Out of 11 crystals of space group Amm2, which has a density of 5.8 g/cm³, within 0.2 g/cm³? I computed candidates one after another with r2SCAN+rVV10 in VASP.

The table gives the mean atomic mass, known beforehand for all candidates.

```json
[
  {"candidate": "NaTa2AgO6", "mean atomic mass (u)": 58.88},
  {"candidate": "TiAl4Ni", "mean atomic mass (u)": 35.75},
  {"candidate": "SnPbSeS", "mean atomic mass (u)": 109.24},
  {"candidate": "CsNaTa2O6", "mean atomic mass (u)": 61.38},
  {"candidate": "B4AsN3", "mean atomic mass (u)": 20.02},
  {"candidate": "KNaTa2O6", "mean atomic mass (u)": 52.00},
  {"candidate": "RbNaTa2O6", "mean atomic mass (u)": 56.64},
  {"candidate": "InB5P3N3", "mean atomic mass (u)": 25.32},
  {"candidate": "W2Si3Ge", "mean atomic mass (u)": 87.43},
  {"candidate": "CuAgGe4N6", "mean atomic mass (u)": 45.50},
  {"candidate": "Al2B4As3N3", "mean atomic mass (u)": 30.33}
]
```

Earlier results for crystals of space group Amm2 show that a higher mean atomic mass mostly goes with a higher density, which guides the choice here. Starting with W2Si3Ge: 10.6 g/cm³. Since the value is too high, the next candidate is TiAl4Ni, whose mean atomic mass is lower (35.75 u). Result: 4.1 g/cm³. A linear estimate from the last two points gives a mean atomic mass of about 49.27 u. KNaTa2O6 (52.00 u) is nearest and gives 6.9 g/cm³. Linear estimate: the target sits at a mean atomic mass near 45.62 u. Of the remaining candidates, CuAgGe4N6 (45.50 u) is closest, giving 6.1 g/cm³. Result: nothing found. To reach 5.8 g/cm³, the crystal would need a mean atomic mass in the range 35.75 u to 45.50 u, judging by the runs so far and the search rule. None of the candidates not yet tried lies there. The closest was CuAgGe4N6, with 6.1 g/cm³.